Calculations with LDA in SIESTA show at which strain along [100] under uniaxial stress the volume per atom of ScNbO4 (Cmmm) comes to 11.580 Å³, within 0.010 Å³. The calculations can be done at -1.6, -0.8, 0, +0.8 and +1.6 % only.

We start at -1.6 %. The result is 11.360 Å³.

A value that is too low calls for a change of setting. Since stretching a crystal usually gives it more volume, the change went toward -0.8 %. This gave 11.423 Å³.

The direction was right, the step too short. A run at 0 % goes further and gives 11.489 Å³.

A straight line through the last two runs reaches the target at about +1.10 %. The nearest available setting is +0.8 %. It gives 11.553 Å³.

The value moved the right way but has not reached the target. We continue to +1.6 %. It yields 11.620 Å³.

The search stops here with no match. The results for +0.8 % and +1.6 % enclose the target of 11.580 Å³, but neither is close enough. Of the two, +0.8 % is closer, with 11.553 Å³. A linear estimate puts the target at about +1.12 %.

The table shows the full set of runs in their original order.

| strain (%) | volume per atom (Å³) |
|---|---|
| -1.6 | 11.360 |
| -0.8 | 11.423 |
| 0 | 11.489 |
| 0.8 | 11.553 |
| 1.6 | 11.620 |